Calculations with PBEsol in FLEUR MaX-R8.1 are used to find the biaxial strain in the (001) plane at which the density of states near the Fermi level of Ti2Ag (I4/mmm) comes to 0.51 states/eV per atom, within 0.01 states/eV per atom. Calculations can be run only at the settings -1.5, 0, +1.5 and +3 %, so the answer has to be taken from among these values.

The search starts at -1.5 %, with a result of 0.79 states/eV per atom. The first run used a setting at one end of the available range, and its result was too high. Only settings on one side of it remain, so the next run uses +1.5 %, which gives 0.60 states/eV per atom. Following a straight line through the last two runs, the target lies near +2.9 %. The next run uses +3 %, the nearest setting, and gives 0.51 states/eV per atom. Since this falls within the tolerance, the search is complete after three runs.